Question: which pressure gives Ca2N (R-3m) a volume per atom of 24.22 Å³, to within 0.10 Å³? Runs with VASP at the MS2 level settle it. The possible settings are 0, 1.5, 3 and 4.5 GPa, and no others.

At 4.5 GPa, the starting value is 21.77 Å³. The current value is too low. Pressure lowers the volume per atom, so 3 GPa is the next choice, and it gives 22.41 Å³. A straight line through the last two runs reaches the target near -1.2 GPa. The nearest available setting, 0 GPa, gives 24.22 Å³. The target, 24.22 Å³, is met within tolerance, and the search ends.